Using VASP with PBE, the search determines the strain along [100] under uniaxial stress at which the volume per atom of SrCaMn2Bi4 (P4mm) equals 28.800 Å³, within a tolerance of 0.020 Å³. Calculations are limited to a fixed set of settings, namely -2.4, -1.2, 0, +1.2 and +2.4 %.

At +2.4 %, the starting point, the result is 29.093 Å³. The latest result is too high. The next setting is taken from the side indicated by the fact that stretching a crystal usually gives it more volume, so the search proceeds to +1.2 %, where the value is 29.007 Å³. A straight line through the last two runs reaches the target at about −1.7 %. The nearest available setting is −1.2 %, which gives 28.804 Å³. With this, the target of 28.800 Å³ is met within the tolerance, and no further runs are needed.

All of these runs are collected in the following table, in the sequence in which they were carried out.

| strain (%) | volume per atom (Å³) |
|---|---|
| 2.4 | 29.093 |
| 1.2 | 29.007 |
| −1.2 | 28.804 |